We look among 12 crystals that contain tellurium for one with a minimum direct gap of 1.910 eV, within 0.100 eV. Each candidate is calculated separately with r2SCAN in GPAW. We did not relax the structures again, since they had already been relaxed with PBEsol.

The table lists the mean atomic mass of the candidates, which is known in advance.

```
candidate,mean atomic mass (u)
LiScTe2 (R-3m),76.77
Cd4TeSeS2 (P3m1),90.04
Cd2TeS (P3m1),96.12
Zn6Te5Se (Cm),92.44
BaLiTeF (P4/nmm),72.72
MgTe (wurtzite),75.95
KCuTe (P6_3/mmc),76.75
LiSbTe2 (R-3m),95.97
Cd2TeSe (P3m1),107.85
MgZn2Te3 (P3m1),89.64
Cd8Te3Se5 (P3m1),104.81
Cd4HgTe5 (I-4),128.82
```

For crystals that contain tellurium, earlier results suggest a simple rule: a higher mean atomic mass usually means a smaller minimum direct gap. We let this rule steer the search.

We start with Cd4HgTe5 and obtain 0.927 eV. With the value too low, the next choice is Cd2TeSe, which has a lower mean atomic mass of 107.85 u and gives 0.702 eV. For Cd2TeSe the rule of thumb fails, since its result lies further from the target. Other factors besides the mean atomic mass matter, and the search continues. As the value falls short of the target, the next candidate is chosen with a lower mean atomic mass. This is MgZn2Te3 (89.64 u), which yields 1.960 eV. This is the crystal that meets the target of 1.910 eV, so the search is complete.